The strain along [0001] under uniaxial stress at which MgZnO2 (P3m1) attains a volume per atom of 12.325 Å³, within 0.008 Å³, is sought through calculations with PBE in Quantum ESPRESSO. Values exist only at -1.6, -0.8, 0, +0.8 and +1.6 %, with no intermediate settings.

Run one, at 0 %, gives 12.247 Å³.

With the current value too low, the search moves to +0.8 %, because stretching a crystal usually gives it more volume. This setting gives 12.285 Å³.

A straight line through the last two runs reaches the target at about +1.64 %, and the nearest available setting, +1.6 %, gives 12.326 Å³.

This is within the tolerance of the target, and the search ends.